The search covers 11 crystals of space group C2/m. The goal is an effective electron mass of 0.243 mₑ within 0.006 mₑ, calculated for each candidate in turn with PBE in SIESTA 5.4.2.

For each candidate we already know the minimum direct gap from previous calculations, as the table shows.

| candidate | minimum direct gap (eV) |
|---|---|
| Sc2Ga2SiO8 | 2.991 |
| HgSiO3 | 0.575 |
| Y2Sc2GaN5 | 1.294 |
| LaTaPb2O6 | 1.946 |
| Ga2In2SiO8 | 1.365 |
| InCu7O4 | 0.644 |
| Y2Sc2AlN5 | 1.069 |
| Y2Sc2InN5 | 1.292 |
| Ba2LaNbSe6 | 0.393 |
| Al2Ga2SiO8 | 3.112 |
| Cs2BrCl | 4.507 |

Past results for crystals of space group C2/m guide the search. In these crystals a larger minimum direct gap mostly means a larger effective electron mass.

For LaTaPb2O6, the first candidate, you obtain 0.356 mₑ. Since the value exceeds the target, HgSiO3 comes next, with a smaller minimum direct gap of 0.575 eV. It gives 0.199 mₑ. The last two points suggest, on a straight line, a minimum direct gap of roughly 0.959 eV. Among the remaining crystals Y2Sc2AlN5 is closest, at 1.069 eV. Its result is 0.269 mₑ. A linear estimate from the last two results points to a minimum direct gap near 0.886 eV. The closest remaining candidate is InCu7O4 (0.644 eV), which yields 0.247 mₑ. That matches the target of 0.243 mₑ, and the search ends after four runs.